The aim is to find the biaxial strain in the (001) plane at which SnO2 (Pbcn) attains a maximum zone-centre phonon frequency without LO shift of 725 cm⁻¹, to within 2 cm⁻¹. Calculations with r2SCAN in the unnamed plane-wave code provide the answer. We restrict the runs to 0, +0.8, +1.6 and +2.4 %, and no intermediate settings are computed.

The search starts at 0 %, where the result is 744 cm⁻¹. With the first run at the edge of the range and its value too high, every remaining candidate lies on one side. The search turns to +0.8 % and obtains 732 cm⁻¹. The two most recent runs define a straight line that meets the target at about +1.27 %. The run at +1.6 %, the nearest available setting, gives 720 cm⁻¹. The neighbouring settings +0.8 % and +1.6 % give results on either side of 725 cm⁻¹, but neither falls within the tolerance. The closer of the two is +1.6 %, with 720 cm⁻¹. A straight line between the two results reaches the target at about +1.27 %.

The following table collects each run in turn, from first to last.

```
strain (%)  max. phonon at Γ, no LO shift (cm⁻¹)
0                                            744
0.8                                          732
1.6                                          720
```